Using PBE in VASP, I looked for the biaxial strain in the (001) plane that brings the strain normal to the plane of SiGe3O8 (P2) to 0.671 %, to within 0.060 %. I should say that runs are possible at -1, -0.5, +0.5 and +1 % and at nothing in between.

The first run, at +0.5 %, gave −0.324 %. The value so far is too low. Since a crystal that is stretched in a plane usually gets thinner across it, the next setting belongs on the side that corrects this, so I tried −1 %, which gives 0.647 %. This result is close enough to 0.671 %, so no further runs are needed. The search took two runs in total.